At which pressure does the bulk modulus of AlAs (zinc blende) come to 81.3 GPa, within 1.0 GPa? We find out with PBEsol in Quantum ESPRESSO. We restrict the search to the settings we can compute, which are 0, 2, 4 and 6 GPa.

We start at 6 GPa. The result is 96.8 GPa.

The first run used a setting at one end of the range and gave a value that is too high. Only settings on one side remain. The next run therefore uses 4 GPa, which gives 88.9 GPa.

The last two runs give a linear estimate of about 2.1 GPa. We choose 2 GPa, the closest setting, and find 80.7 GPa.

That is close enough to 81.3 GPa, and we stop here after three runs.